**A crystal with a wanted band gap among crystals of four elements**

Among 12 crystals of four elements, we search for one with a band gap of 1.81 eV within 0.20 eV, calculating each candidate separately with G0W0@PBE in VASP 6.6.1. Before these calculations, all structures were relaxed with a different method, r2SCAN.

The candidates, with their known mean atomic mass, are:

| candidate | mean atomic mass (u) |
|---|---|
| Al2Ga4As3P3 (Pm) | 54.2 |
| CaTiPb2O6 (P4mm) | 59.8 |
| Zr3TiSe2O6 (Pm) | 48.0 |
| CaHfPb2O6 (P4mm) | 72.9 |
| La2BeSb2Te (P-6m2) | 109.7 |
| HfSi2SnO8 (Immm) | 40.1 |
| Ba2ZnB2O6 (R-3m) | 41.6 |
| HfTi2SnO8 (Imm2) | 43.4 |
| Li2TaNbO6 (R3) | 38.4 |
| ZnGa2SnN4 (Pm) | 47.4 |
| Ba2TiSnO6 (P4/mmm) | 53.7 |
| YScSi2O7 (C2) | 27.5 |

For crystals of four elements, a higher mean atomic mass mostly goes with a smaller band gap, as earlier results show. We use this to choose. We begin with HfSi2SnO8 and obtain 4.60 eV. To bring the value down, CaTiPb2O6 is calculated (mean atomic mass 59.8 u, higher): 1.41 eV. Drawing a straight line through the last two points suggests a mean atomic mass of roughly 57.3 u. We take Al2Ga4As3P3, with 54.2 u, and obtain 1.70 eV. Since this crystal meets the target, the search is complete after three runs.